## Adjusting biaxial strain in the (001) plane to reach a target minimum direct gap in W3MoO12 (P4/mmm)

For W3MoO12 (P4/mmm), the biaxial strain in the (001) plane is sought at which the minimum direct gap equals 0.24 eV to within 0.01 eV. The minimum direct gap is calculated with PBEsol using Quantum ESPRESSO. It should be recorded that runs were possible at -1, -0.5, 0, +0.5 and +1 % and at no other settings.

A first calculation was made at 0 %. It gave 0.27 eV.

As the value is too high and the direction is not yet known, a second point was calculated at +1 %. The result was 0.21 eV.

A straight line through the last two runs reaches the target at about +0.50 %. The nearest available setting, +0.5 %, gave 0.24 eV.

The result at +0.5 %, 0.24 eV, falls within the tolerance. The target of 0.24 eV was thus met after three runs.

A complete record of the runs, arranged in the order in which they were performed, is given below.

```
strain (%),minimum direct gap (eV)
0,0.27
1,0.21
0.5,0.24
```